Finding a crystal with a set mean nearest-neighbour distance among crystals that contain selenium

The task is to find which of 12 crystals that contain selenium has a mean nearest-neighbour distance of 1.7416 Å, within 0.0300 Å. The mean nearest-neighbour distance is calculated for one candidate at a time, with PBEsol in the unnamed code. The following table gives the mean atomic mass of each candidate, known beforehand.

```
candidate    structure  mean atomic mass (u)
ZnCuAgSnSe4        I-4                  83.9
NaCrSe2           R-3m                  58.2
Ta2NbPSe10        Pmm2                  91.1
MnSeO4            Cmcm                  33.0
Li3TaSe3S          R3m                  58.8
Ba5SeS4           C2/m                  89.4
Zn4Se3O            R3m                  64.3
PtTeSe            P3m1                 133.9
ZnCd3Se4         P-43m                  89.8
Zn4CdTe4Se        Imm2                  96.3
Mg2Zn2TeSe3        R3m                  68.0
GeSn5Se6          C2/m                  95.0
```

Among crystals that contain selenium, a higher mean atomic mass mostly goes with a larger mean nearest-neighbour distance. The search uses this to pick candidates. A first calculation for NaCrSe2 yields a mean nearest-neighbour distance of 2.6354 Å. The result is too high. So the search turns to a lower mean atomic mass. The choice is MnSeO4, at 33.0 u. Its result is 1.7290 Å. The target of 1.7416 Å is reached within the tolerance. This crystal is the answer, found after two runs.